Here is how I searched 13 point defects in crystals that contain germanium for a maximum gap near the Fermi level of 2.08 eV, within 0.09 eV. The runs used r2SCAN in the unnamed code, one candidate at a time. Earlier calculations give the distance to the site's neighbours for each candidate:

| candidate | crystal structure | defect | mean distance to neighbours (Å) |
|---|---|---|---|
| LaYGeO5 | Pc | N-doped, cell of 32 atoms | 1.7908 |
| BaLiAgGeSe4 | I-4 | Ga-doped, cell of 32 atoms | 2.3976 |
| Si7Ge | Cm | 2.38% Al | 2.4318 |
| GeC | wurtzite | Al-doped, cell of 48 atoms | 2.0018 |
| Si5GeN8 | I-4 | Bi-doped, cell of 56 atoms | 2.1643 |
| SiGeSnN4 | P2_1/m | 16.7% B | 1.6149 |
| Si2Ge3Sn | I-4m2 | P-doped, +1% biaxial strain in the (001) plane, cell of 30 atoms | 2.4855 |
| Ga4GeO8 | C2/m | P-doped, cell of 39 atoms | 2.2833 |
| CdAg2GeTe4 | I-42m | Ga-doped, cell of 32 atoms | 2.6336 |
| MgGeP2 | Pna2_1 | Ga-doped, cell of 32 atoms | 2.3546 |
| Si3Ge2SnN8 | Pm | Al-doped, cell of 28 atoms | 1.8493 |
| GeNi2O4 | spinel | Pb-doped, cell of 28 atoms | 2.0752 |
| Mg2GeO4 | spinel | B-doped, cell of 56 atoms | 1.5329 |

For point defects in crystals that contain germanium, earlier results show a clear trend. A larger distance to the site's neighbours usually means a smaller maximum gap near the Fermi level. So I picked candidates with that in mind.

The first run was for Ga-doped MgGeP2. It gave a maximum gap near the Fermi level of 1.65 eV. That is too low, so I picked a crystal with a smaller distance to the site's neighbours: Bi-doped Si5GeN8, at 2.1643 Å. It gave 2.11 eV. This one fits, so I stopped here.